Among 13 crystals that contain hafnium, we look for one whose volume per atom equals 12.171 Å³, within 0.500 Å³, calculating one candidate after another with SevenNet-l3i5 in SevenNet. For all candidates, the mean atomic mass is available beforehand, as listed below.

```
candidate            mean atomic mass (u)
HfNiO3 (R-3)                        57.04
Zr3Hf2O10 (I4/mmm)                  52.71
Zr2Hf2Ni7Ge6 (Fmmm)                 81.53
KHf2BiO6 (Amm2)                     70.11
Hf2MnAs2 (Cm)                      112.35
HfTi3O8 (Cm)                        37.51
HfTiW2Si4 (Pmm2)                    88.30
SrHfO3 (Pnma)                       62.82
HfTiSn2O6 (Amm2)                    55.98
HfTi3S7O (Amm2)                     46.88
HfO2 (P3_121)                       70.16
Hf2VRe3 (P6_3/mmc)                 161.09
ZrHf2TiSe8 (P-42m)                  93.99
```

Earlier results for crystals that contain hafnium show that those with a higher mean atomic mass mostly have a larger volume per atom. This guides the choice of the next candidate. The search begins with Hf2VRe3. Its volume per atom comes out at 17.168 Å³. To bring the result down toward the target, we choose a lower mean atomic mass: Hf2MnAs2 with 112.35 u, giving 17.588 Å³. The result for Hf2MnAs2 increases the distance to the target, against expectation from its mean atomic mass. The search proceeds with other candidates. Since the value is too high, the next choice is KHf2BiO6, with a lower mean atomic mass of 70.11 u. The calculation returns 14.411 Å³. We next calculate HfTi3O8, whose mean atomic mass of 37.51 u lies nearest to the estimate of about 40.33 u from a straight line through the last two results. It gives 12.368 Å³. The search therefore ends with this crystal as the one sought.